The aim is to find, among 15 films with (100) faces, one whose ionisation energy is 7.0 eV to within 0.2 eV. Each candidate is calculated in turn with r2SCAN, using GPAW. The table below lists the band gap for each candidate, taken from earlier calculations.

| candidate | crystal structure | film | band gap (eV) |
|---|---|---|---|
| BaTeS2(100) | P-42_1m | 14.4 Å | 1.5 |
| RbO(100) | Immm | 6.2 Å | 1.3 |
| Al2InSbAs2(100) | Imm2 | 4.2 Å | 1.8 |
| In3SbAs2(100) | I-4m2 | 8.8 Å | 0.9 |
| BaZrS3(100) | Pnma | 7.1 Å | 2.0 |
| NaHS(100) | P2_1/m | 11.3 Å | 3.6 |
| GaAlAs2(100) | Pmn2_1 | 6.0 Å | 0.6 |
| KHF2(100) | I4/mcm | 10.9 Å | 7.8 |
| YOF(100) | P4/nmm | 9.5 Å | 4.2 |
| PdP2(100) | C2/c | 5.9 Å | 0.2 |
| YClO(100) | P4/nmm | 3.9 Å | 5.7 |
| HfO2(100) | I4_1/amd | 8.0 Å | 4.8 |
| GeO2(100) | rutile | 11.1 Å | 2.7 |
| In3Sb2As(100) | I-4m2 | 9.0 Å | 0.9 |
| ZnSn2O3(100) | C2/m | 4.4 Å | 1.0 |

Past results for films with (100) faces point the way: a larger band gap has mostly come with a higher ionisation energy, and the choice follows from that.

The search begins with RbO(100). Its ionisation energy is 2.1 eV. That is too low, so a crystal with a larger band gap is next: KHF2(100), whose band gap is 7.8 eV. It gives 8.7 eV. Drawing a straight line through the last two points, the target should sit at a band gap near 6.1 eV. The closest remaining candidate is YClO(100) at 5.7 eV, which gives 7.5 eV. The linear estimate from the last two results is a band gap of about 4.8 eV. We take HfO2(100), at 4.8 eV the nearest one left, and get 7.0 eV. That matches the target of 7.0 eV, and the search ends after four runs.